**Dependence of the band gap of Si2N2O (Cmc2_1) on share of Si replaced by Ge**

At what share of Si replaced by Ge does the band gap of Si2N2O (Cmc2_1) reach 2.7 eV within 0.1 eV? Runs with PBEsol in the unnamed code settle this. Calculations are available only at 0, 25, 50, 75 and 100 %, so the answer must be chosen from these settings.

Starting at 0 % gives 4.9 eV. The opening run, at the outermost setting, returned a value that is too high. The remaining candidates all lie on one side of it, so 50 % follows, with a result of 3.8 eV.

The last two points, joined by a straight line, meet the target at roughly 100 %. The closest available setting is 100 %, with a result of 2.8 eV. This agrees with the target of 2.7 eV within the tolerance, so the search ends after three runs.